**Search among films with (110) faces for a target ionisation energy**

Search over 13 films with (110) faces for an ionisation energy of 6.08 eV, within 0.10 eV. Method: PBE. Program: GPAW. One candidate per run. Relaxation of the structures was done earlier, with PBEsol. From earlier calculations, the candidates have the following values of band gap.

| candidate | crystal structure | film | band gap (eV) |
|---|---|---|---|
| In2TeS(110) | Pmn2_1 | 7.8 Å | 0.8 |
| TiO2(110) | P4_2/mnm | 13.0 Å | 2.1 |
| PbTe(110) | rock salt | 18.2 Å | 0.8 |
| CuCl(110) | zinc blende | 9.4 Å | 1.1 |
| Si3SeO5(110) | – | 11 Å, Se at the surface | 2.7 |
| SiC(110) | zinc blende | 6.2 Å, H-capped | 2.4 |
| GaP(110) | zinc blende | 9.6 Å | 1.0 |
| ZrSiO4(110) | I4_1/amd | 9.4 Å | 4.3 |
| InCuSe2(110) | I-42d | 4.1 Å | 1.4 |
| BeTe(110) | zinc blende | 17.8 Å | 1.6 |
| In2Se3(110) | Imm2 | 7.7 Å | 1.5 |
| MgCdS2(110) | P4/mmm | 10.6 Å | 0.5 |
| Sn(110) | diamond | 11.6 Å, H-capped | 0.3 |

The choice follows a trend seen in earlier results for films with (110) faces. There, a larger band gap mostly means a higher ionisation energy.

The first candidate is PbTe(110). Its ionisation energy is 4.49 eV. The result is below the target. SiC(110) has a larger band gap (2.4 eV) and is tried next. It gives 5.17 eV. This is too low. The next candidate is Si3SeO5(110), whose band gap is larger, at 2.7 eV. It gives 6.15 eV. That matches 6.08 eV. Search done after three runs.